**Matching the density of states near the Fermi level of HfTi2 (C2/m) to a target by changing the thickness of a film with (100) faces**

Calculations with PBE in the unnamed plane-wave code are used to find at which thickness of a film with (100) faces the density of states near the Fermi level of HfTi2 (C2/m) comes to 1.457 states/eV per atom, within 0.010 states/eV per atom. The available settings are 5.3, 10.6, 15.9 and 21.2 Å. No other settings can be run.

First run: 21.2 Å, giving 1.241 states/eV per atom. The search started at an end of the range. That result is too low. The remaining settings all lie on one side. We run 10.6 Å next and obtain 1.387 states/eV per atom. The last step went the right way but not far enough. The next run is at 5.3 Å. It gives 1.450 states/eV per atom. This is within the tolerance, so the search ends.